Question: at which pressure does the density of WSeS (R3m) reach 9.09 g/cm³, within 0.02 g/cm³? Calculations with PBE+D3(BJ) in GPAW answer it. Only the settings 0, 1, 2 and 3 GPa are available for runs.

A first run at 3 GPa yields 9.23 g/cm³.

1 GPa is chosen next, because the value is too high and pressure raises the density. It gives 8.97 g/cm³.

A straight line through the last two runs reaches the target at about 1.9 GPa. The nearest available setting is 2 GPa, which gives 9.10 g/cm³.

This matches the target of 9.09 g/cm³ within the tolerance, so the search ends after three runs.

The runs above, listed in the order in which they were carried out:

\begin{tabular}{lr}
\hline
pressure (GPa) & density (g/cm³) \\
\hline
3 & 9.23 \\
1 & 8.97 \\
2 & 9.10 \\
\hline
\end{tabular}